The target is a volume per atom of 22.1 Å³, within 0.5 Å³, among 12 crystals that contain scandium. Each candidate is calculated in turn with MACE-MPA-0, using MACE.

Below, the candidates appear with their mean atomic mass, which is known in advance.

| candidate | structure | mean atomic mass (u) |
|---|---|---|
| ScBi | rock salt | 127.0 |
| ScAl3Cd2O8 | R-3m | 34.2 |
| Y2Sc2O | P4/mmm | 56.7 |
| Sc8AlInN10 | P-1 | 32.1 |
| Sc2CuO4 | I4/mmm | 31.1 |
| NaSc2AuO4 | C2/m | 46.7 |
| Sc6NiTe2 | P-62m | 64.8 |
| Sc6InN7 | Immm | 34.5 |
| Sc3InN4 | Pmmm | 38.2 |
| Sc2AlGaP4 | P3m1 | 38.8 |
| ScGa2BN4 | P3m1 | 31.4 |
| Sc2GaInN4 | P3m1 | 41.3 |

In earlier results for crystals that contain scandium, crystals whose mean atomic mass is higher mostly had a larger volume per atom. The search follows this rule within the family.

Starting with Sc3InN4 gives 11.8 Å³. Since the result falls short of the target, Sc6NiTe2 follows, its mean atomic mass being higher at 64.8 u. The result is 21.8 Å³. That value meets the target of 22.1 Å³, so this crystal is the one looked for.